Choosing from crystals that contain sulfur by Young's modulus

Among 11 crystals that contain sulfur, the aim is one with a Young's modulus of 29 GPa, within 3 GPa. Candidates are calculated one after another with PBEsol in the unnamed plane-wave code. The volume per atom for each candidate, from earlier calculations:

```
candidate         volume per atom (Å³)
Zn4TeSe2S (Cm)                   22.85
ZrSiS (P4/nmm)                   16.56
MgCdHg3S5 (Imm2)                 24.62
AlGaIn2S6 (R3)                   19.68
La2HSeSF (P-6m2)                 18.94
Sn5PbS6 (C2/m)                   23.97
Mg2SnS3 (P-3m1)                  19.66
Ge3SeS2 (P-3m1)                  19.82
CdCu2SnSeS3 (Cm)                 21.47
InTlTeS4 (I-4)                   25.99
Zn5CdTe5S (P3m1)                 27.38
```

The choice of candidates rests on earlier results for crystals that contain sulfur: those with a larger volume per atom mostly have a lower Young's modulus.

The first candidate is La2HSeSF, with a Young's modulus of 127 GPa. The result is above the target, so I took MgCdHg3S5, with a larger volume per atom of 24.62 Å³. It gives 45 GPa. A linear estimate through the last two results puts the volume per atom at about 25.73 Å³. The nearest remaining crystal, InTlTeS4 at 25.99 Å³, gives 30 GPa. This is the crystal in question. The search is finished after three runs.